# Searching crystals with the spinel structure for a target lattice parameter a

Among 9 crystals with the spinel structure, which one comes to a lattice parameter a of 8.9822 Å, within 0.1000 Å? To find out, PBEsol calculations are run in GPAW 26.7.0, one crystal at a time. The table below gives the known mean atomic mass of each candidate.

```
candidate  mean atomic mass (u)
Fe2HgS4                    62.9
Mg2SnO4                    33.0
Cu2SnO4                    44.3
ZnIn2Te4                  115.1
Cr2CuSe4                   69.1
ZnIn2Se4                   87.3
MgIn2O4                    45.4
V2HgS4                     61.5
ZnCr2Se4                   69.3
```

Earlier results for crystals with the spinel structure show that those with a higher mean atomic mass mostly have a larger lattice parameter a. This guides the choice of the next candidate.

For ZnIn2Se4, the first candidate, the result is 11.1028 Å. Too high, so a lower mean atomic mass is wanted next. Cu2SnO4, with 44.3 u, gives 8.5859 Å. From the last two results, a straight line meets the target at a mean atomic mass of roughly 51.1 u. Among those left, MgIn2O4 is nearest with 45.4 u, and its result is 8.9465 Å. That matches the target 8.9822 Å within the tolerance, and the search ends after three runs.